## Finding the biaxial strain in the (0001) plane that gives LuRe6Sn6 (P6/mmm) a chosen density of states near the Fermi level

We look for the biaxial strain in the (0001) plane that brings the density of states near the Fermi level of LuRe6Sn6 (P6/mmm) to 0.68 states/eV per atom, within 0.01 states/eV per atom, using PBEsol calculations in VASP. The accessible settings are limited to -2.4, -1.2, 0, +1.2 and +2.4 %.

Starting at 0 %, the result is 0.80 states/eV per atom. The result exceeds the target. A second run, at −1.2 %, shows the direction and gives 0.74 states/eV per atom. A linear estimate from the last two runs gives about −2.4 %. The next run uses the nearest setting, −2.4 %, and gives 0.68 states/eV per atom. The result is close enough to 0.68 states/eV per atom, and the search is complete after three runs.